## Locating the pressure at which ScAl2GaN4 (P-42m) attains a target lattice parameter c

For ScAl2GaN4 (P-42m), we seek the pressure that yields a lattice parameter c of 4.5461 Å to within 0.0070 Å, by means of PBEsol calculations in VASP 6.6.1. Runs are available exclusively at 0, 5, 10 and 15 GPa, and no intermediate settings were examined.

The search begins at 0 GPa, where the value is 4.5634 Å. The present value is too high. Because pressure usually shortens the lattice parameters, the appropriate next setting is 5 GPa, and this yields 4.5266 Å. Neither of the neighbouring settings 0 GPa and 5 GPa reproduces 4.5461 Å within the tolerance, although their results lie on either side of it. The closest value, 4.5634 Å, is that of 0 GPa. A linear estimate between the two places the target at about 2.4 GPa.